Using PBEsol in the unnamed code, we calculate the volume per atom of 10 crystals that contain copper one by one until we find a value within 0.4 Å³ of 10.7 Å³. We already have the mean atomic mass for all candidates, as listed here.

```
candidate	structure	mean atomic mass (u)
ZnCu2GeS4	I-4	49
CuCl	R3m	49
YCu	CsCl type	76
CuWO4	P-1	52
AlCu	C2/m	45
Cu3SbSe4	I-42m	79
CuI	zinc blende	95
CaCu2S2	P-3m1	46
La2CuO4	Cmce	58
CuO	P4_2/mmc	40
```

For crystals that contain copper, previous results indicate that the volume per atom mostly rises with the mean atomic mass: a higher mean atomic mass tends to mean a larger volume per atom. The choice of candidate follows this trend.

First up is AlCu, with a calculated volume per atom of 13.6 Å³.

Since the value is too high, the next choice is CuO, whose mean atomic mass of 40 u is lower. It yields 10.7 Å³.

This is close enough to the target, and the search among the candidates ends here after two runs.